Here we search for the biaxial strain in the (110) plane that gives ZnO (rock salt) a mean nearest-neighbour distance of 2.10 Å, within 0.01 Å, using SevenNet-l3i5 in SevenNet 0.13.0. The choice is limited to -3, -2, -1 and 0 %, the only settings at which runs can be made.

We start at 0 % and get 2.17 Å.

The value is too high. Since stretching a crystal usually moves its atoms apart, the next setting to try is -2 %, which gives 2.13 Å.

A straight line through the last two runs reaches the target at about -3.5 %. The nearest available setting is -3 %, which gives 2.10 Å.

This meets the target within the tolerance, and the search ends.